Screening crystals of space group C2/m that contain germanium for a target shear modulus

The aim is to find, among 11 crystals of space group C2/m that contain germanium, a crystal whose shear modulus is within 4 GPa of 61 GPa. Each candidate is calculated in turn with r2SCAN in the unnamed plane-wave code.

Earlier calculations give the following values of mean nearest-neighbour distance for the candidates.

| candidate | mean nearest-neighbour distance (Å) |
|---|---|
| Si3Ge | 2.37 |
| SiGe | 2.38 |
| GeSn3O8 | 1.96 |
| Sr4GeSnO8 | 2.09 |
| Si3GeO8 | 1.77 |
| GeSn2Se4 | 2.76 |
| GeSnSeS3 | 2.48 |
| GeSn2Te2Se2 | 2.88 |
| ReGe2 | 2.54 |
| Ti3GeO8 | 1.91 |
| GeSn2Te4 | 2.97 |

Among crystals of space group C2/m that contain germanium, a larger mean nearest-neighbour distance has mostly gone with a lower shear modulus in earlier results. The choice is guided by this.

First, Ti3GeO8 is calculated, giving 125 GPa. Since the result is too high, we turn to a larger mean nearest-neighbour distance and take Si3Ge (2.37 Å). It gives 66 GPa. A straight line through the last two results puts the target at a mean nearest-neighbour distance of about 2.41 Å. Of those left, SiGe (2.38 Å) comes nearest and gives 63 GPa. It is thus the crystal sought, identified after three runs.